Calculations with LDA in FLEUR are used to find at which biaxial strain in its plane the band gap of Sb2TeSe2 (single layer) comes to 0.761 eV, within 0.004 eV. The choice of setting is limited to -1.6, -0.8, 0, +0.8 and +1.6 %.

The first run, at 0 %, gives 0.676 eV. Too low. A second run at -1.6 % is needed to see the trend. It gives 0.770 eV. Next is -0.8 %, which lies between -1.6 % and 0 %, where the target is bracketed. It gives 0.761 eV. This is within the tolerance, so the search ends.